This search looks for a product of resistivity and mean free path of 10.92 ×10⁻¹⁶ Ω m², within 0.60 ×10⁻¹⁶ Ω m², among 16 crystals that contain strontium, calculating one candidate at a time with r2SCAN in the unnamed code.

From earlier calculations, the candidates have the following volumes per atom:

| candidate | volume per atom (Å³) |
|---|---|
| SrGa2Ir3 (P6/mmm) | 17.7 |
| SrAl2 (cubic Laves) | 23.5 |
| Sr2NiCuP2 (P-6m2) | 20.3 |
| SrRh2 (cubic Laves) | 18.9 |
| SrRhGe3 (I4mm) | 20.1 |
| NaSr (CsCl type) | 46.8 |
| SrPdAs (P6_3/mmc) | 23.7 |
| Sr3GaO (Pm-3m) | 26.9 |
| SrNiGe3 (I4mm) | 19.0 |
| Sr3ZnO (Pm-3m) | 27.5 |
| Sr2NiCuAs2 (P-6m2) | 21.9 |
| SrCuAuGe2 (I-4m2) | 20.0 |
| SrPt2 (cubic Laves) | 19.9 |
| SrNi2Ge2 (I4/mmm) | 17.8 |
| Sr3MgO (Pm-3m) | 29.9 |
| SrPdGe3 (I4mm) | 20.7 |

Among crystals that contain strontium, earlier results link a larger volume per atom to a larger product of resistivity and mean free path in most cases. The search uses this.

For SrPt2, the first candidate, the product of resistivity and mean free path comes out as 12.45 ×10⁻¹⁶ Ω m². The value exceeds the target, which points to a smaller volume per atom. SrNi2Ge2, with 17.8 Å³, gives 10.39 ×10⁻¹⁶ Ω m². With this result, the crystal sought is found after two runs.